Among 12 crystals of space group P3m1, a crystal with a volume per atom of 16.049 Å³, within 0.800 Å³, is sought. Candidates are calculated one after the other with SevenNet-0 in SevenNet 0.13.0. For all candidates, the mean atomic mass is known in advance. The values are given in the following table.

```
candidate    mean atomic mass (u)
HgZnTe2                    130.29
Ti2Cr2SiC3                  32.98
AlSbAsP                     63.66
AuBS2                       67.97
MgSnO2                      43.75
SrLiLaSn3O9                 48.91
ZnS                         48.72
BaGaSn4                    113.65
Na3Li3Sb2                   41.66
Zn5Cd2CuO8                  46.45
Hg2BiI                     184.26
Si3Sn                       50.74
```

Among crystals of space group P3m1, a higher mean atomic mass has mostly been found together with a larger volume per atom in earlier results. The choice of the next candidate is guided by this. A first calculation was made for Ti2Cr2SiC3, giving 10.612 Å³. Since the result was too low, AlSbAsP was chosen next for its higher mean atomic mass of 63.66 u. A value of 26.940 Å³ was obtained. From a straight line through the last two points, the target is expected at a mean atomic mass of about 43.20 u. The run was made for MgSnO2, whose mean atomic mass of 43.75 u is closest, giving 15.656 Å³. With this result, the crystal sought is identified, and the search is stopped.